In this example, runs with PBEsol in VASP are made at different settings of pressure until the volume per atom of Cu6RhIr (P-6m2) lies within 0.03 Å³ of 11.87 Å³. Only the settings 0, 4, 8 and 12 GPa can be computed.

The search starts at 8 GPa. The result there is 11.64 Å³.

The value so far is too low. Since pressure lowers the volume per atom, the next setting is 0 GPa, which gives 12.08 Å³.

A straight line through the last two runs reaches the target at about 3.8 GPa. The nearest available setting is 4 GPa, which gives 11.85 Å³.

The result lies within the tolerance of the target value, and the search stops after three runs.